We want to find the biaxial strain in the (001) plane at which the volume per atom of FeHSe2 (Pnnm) reaches 14.336 Å³, within 0.040 Å³. To answer this, we run PBE calculations in VASP. Keep in mind that runs are possible at -2, -1, 0, +1 and +2 % and at no other settings.

We start with -2 % and obtain 13.932 Å³. The result is too low. Physics helps with the next choice here: stretching a crystal usually gives it more volume. Following this, we move to -1 %, which gives 14.128 Å³. A linear estimate from the last two runs points to about +0.1 %. The nearest setting we can use is 0 %, and it gives 14.322 Å³. With this, the target of 14.336 Å³ is met within the tolerance, and we stop.